We look for the share of Se replaced by Te that gives MgZnSe2 (P3m1) a lattice parameter c of 13.5721 Å, to within 0.0600 Å, using PET-OMat-S+D3(BJ) in UPET. The setup allows runs at 0, 12.5, 62.5, 87.5 and 100 % and at no other settings.

At 100 % the calculation returns 14.5778 Å. The first run sits at an end of the available settings and comes out too high. That leaves settings on one side only. Next is 87.5 %, which gives 14.4808 Å.

We continue in the same direction, to 12.5 %, since the last step falls short. Result: 13.5952 Å. This meets the target of 13.5721 Å, so no further runs are needed.